Finding a crystal with a wanted transverse speed of sound among crystals that contain silicon

Using PET-OMat-S in UPET, we calculate the transverse speed of sound of 11 crystals that contain silicon one at a time until we find one at 2.1 km/s, within 0.1 km/s.

Below is the mean atomic mass of each candidate, which is available before any of the new calculations.

| candidate | mean atomic mass (u) |
|---|---|
| Si2Ge (I4_1/amd) | 43 |
| HfTi7Si8 (Pm) | 46 |
| Ta8Si7C (Fm-3m) | 104 |
| Zr2HfNbW4Si8 (Pm) | 88 |
| Si8GeSn3 (Cm) | 54 |
| HfNbSiC (P4/mmm) | 78 |
| Ni4PdPt3Si8 (Pm) | 72 |
| SiSn (rock salt) | 73 |
| Sc2SiPb (Pmn2_1) | 81 |
| Si8GeSnC2 (Cm) | 37 |
| Si5Pb (P-1) | 58 |

Within crystals that contain silicon, earlier results link a higher mean atomic mass to a lower transverse speed of sound in most cases. This relation shapes the choice of candidates. The first candidate is HfNbSiC, and its transverse speed of sound comes out as 3.0 km/s. That is too high, so the next candidate should have a higher mean atomic mass. We chose Zr2HfNbW4Si8, whose mean atomic mass is 88 u, and it gives 3.1 km/s. Here the rule of thumb fails. Zr2HfNbW4Si8 moves away from the target, so more than the mean atomic mass matters. Since the value is too high, we picked Ta8Si7C, which has a higher mean atomic mass of 104 u. The result is 2.2 km/s. With this value inside the tolerance, the search is complete and this crystal is the answer.